# Finding the share of Na replaced by Ag that gives NaAlO2 (R-3m) a prescribed density

The question to be answered is at which share of Na replaced by Ag the density of NaAlO2 (R-3m) reaches 6.81 g/cm³, within 0.20 g/cm³. It is answered by calculations with PBEsol in the unnamed plane-wave code. It is assumed that runs are possible at 0, 33.3, 66.7 and 100 % and at no other settings.

A starting value of 5.65 g/cm³ is obtained at 66.7 %.

A value below the target is obtained, and a second point is needed to see the trend. At 0 %, the result is 3.59 g/cm³.

The change went the wrong way, and the search is turned around. At 100 %, a value of 6.67 g/cm³ is found.

This is within the tolerance, and the search is ended.